Calculations with PBE, run in VASP, were set up to find the biaxial strain in the (001) plane at which the in-plane stress of CoAs (Pnma) reached -3.82 GPa, give or take 0.80 GPa. Only a fixed set of settings was available for the simulations: -3, -1.5, +1.5 and +3 %.

A first calculation at -3 % yielded -8.97 GPa. With the current value too low, the search drew on a basic fact: more stretching needs more tensile stress. Following it, the next run was made at -1.5 % and gave -4.29 GPa. This matched -3.82 GPa closely enough, and the search was complete.